At which biaxial strain in the plane normal to [111] does the volume per atom of KF (rock salt) come to 19.43 Å³, within 0.04 Å³? This is found out here by a series of calculations with PBE, carried out in the unnamed code. For this question, the settings at which runs can be carried out are -2.5, -2.08, -1.25, -0.83, -0.42, 0, +0.83, +1.67, +2.08 and +2.5 %, and no others.

To begin with, a calculation is made at -1.25 %. It gives 19.62 Å³. So far the result is too high. It is known that stretching a crystal usually gives it more volume. Accordingly, -2.5 % is tried next, and 19.32 Å³ is obtained. A straight line through the last two runs reaches the target at about -2.04 %. The nearest setting available is -2.08 %, where 19.42 Å³ is obtained. The difference from the target, 19.43 Å³, is now within the tolerance, so the search can be ended.